For HfS2 (CdI2 type), a transverse strain of 0.36 % is targeted, with a tolerance of 0.04 %. The strain along [1-100] under uniaxial stress is varied, and each setting is calculated with r2SCAN+D3(BJ)-ATM in the unnamed plane-wave code. The search is restricted to -2, -1, +1 and +2 %, since runs are possible at these settings alone.

The first run, at −1 %, gives 0.18 %. It is known that a crystal that is stretched in one direction usually shrinks across it. With the current value too low, this fixes the side on which the next setting lies. The run at −2 % gave 0.36 %. This value is within the tolerance. The search ends after two runs.